This section searches 11 crystals that contain gallium for a minimum direct gap of 5.028 eV, within 0.100 eV. Calculations are done individually with VASP 6.6.1, using G0W0@PBE. The calculations were performed on structures previously relaxed with LDA. Known values of the mean atomic mass for all candidates are given in the following table.

| candidate | structure | mean atomic mass (u) |
|---|---|---|
| YGaBiN3 | P3m1 | 68.3 |
| GaAs | zinc blende | 72.3 |
| AlGa2N3 | P3m1 | 34.7 |
| GaAl3N4 | P3m1 | 25.8 |
| ScAlGa2S6 | R3 | 40.4 |
| Ga2InN3 | P3m1 | 49.4 |
| GaAgO2 | P6_3/mmc | 52.4 |
| GaTlSe2 | I4/mcm | 108.0 |
| YAl4GaN6 | P3m1 | 29.2 |
| GaInS3 | Cm | 56.1 |
| Sc5GaN6 | P-62m | 31.5 |

Earlier results for crystals that contain gallium show that those with a higher mean atomic mass mostly have a smaller minimum direct gap. This guides the choice of candidates. The first candidate is AlGa2N3. Its minimum direct gap comes out as 3.821 eV. Too low. Moving to a lower mean atomic mass, the next run is GaAl3N4 (mean atomic mass 25.8 u), with a result of 5.016 eV. This meets the target of 5.028 eV, so the search ends with this crystal after two runs.